Tuning the density of Co2Ni2SiGe (P-6m2) through the pressure

Using PET-OMat-S in UPET, we look for the pressure that brings the density of Co2Ni2SiGe (P-6m2) to 8.526 g/cm³, within 0.010 g/cm³. Keep in mind, though, that runs are possible at 0, 2, 4, 6 and 8 GPa and nowhere in between.

We start at 8 GPa, which gives 8.568 g/cm³. What we have so far is too high. Physics helps here: pressure raises the density. Following that, the next setting is 6 GPa, and it gives 8.494 g/cm³. No available setting reaches the target. Between 6 GPa and 8 GPa, which are neighbours, the results straddle 8.526 g/cm³ without either landing within the tolerance. The closer result belongs to 6 GPa, at 8.494 g/cm³, and if we draw a straight line between the two points, the target falls at about 6.9 GPa.